The task is to find the share of Fe replaced by Ga at which Fe2O3 (R-3c) has a net spin moment per atom of 0.517 μB, within 0.050 μB. Calculations with SCAN, run in VASP, provide the answer. These calculations start from structures that had already been relaxed with PBEsol. The available runs cover 0, 25, 50 and 75 % and nothing in between.

A first run at 25 % returns 1.355 μB. The value is above the target. One point gives no direction, so we try 50 % next and get 1.000 μB. Drawing a straight line through the last two points puts the target near 84 %. The closest setting we can use is 75 %, and it yields 0.500 μB. This result falls inside the tolerance, and the search stops here.